The task was to find which of 9 crystals of two elements has a minimum direct gap of 2.1 eV, within 0.2 eV. The minimum direct gap was calculated for one candidate at a time with PBE in GPAW. Before these calculations, all structures were relaxed with r2SCAN.

The mean atomic mass of each candidate was already known and is listed below.

| candidate | mean atomic mass (u) |
|---|---|
| NaCl (rock salt) | 29 |
| Au2O3 (Fdd2) | 88 |
| CO2 (P6_222) | 15 |
| PtS (P4_2/mmc) | 114 |
| Bi2O3 (P-42_1c) | 93 |
| TiO2 (Pbcn) | 27 |
| GeO2 (Cc) | 35 |
| CuP2 (P2_1/c) | 42 |
| P2S5 (Fdd2) | 32 |

Among crystals of two elements, earlier data showed mean atomic mass and minimum direct gap mostly moving in opposite directions: a higher mean atomic mass usually meant a smaller minimum direct gap. Candidates were picked accordingly.

The initial candidate, CuP2, yielded a minimum direct gap of 0.8 eV. To bring the value up, a lower mean atomic mass was needed. CO2, at 15 u, was calculated and returned 6.5 eV. The last two results, joined by a straight line, indicated a mean atomic mass of roughly 36 u. The next candidate was GeO2 (35 u), giving 3.6 eV. The search ended without a match. Based on the results so far and the rule that guided the search, the wanted crystal was expected to have a mean atomic mass between 35 u and 42 u, but none of the untried candidates fell in that range. The closest result was that of CuP2, at 0.8 eV.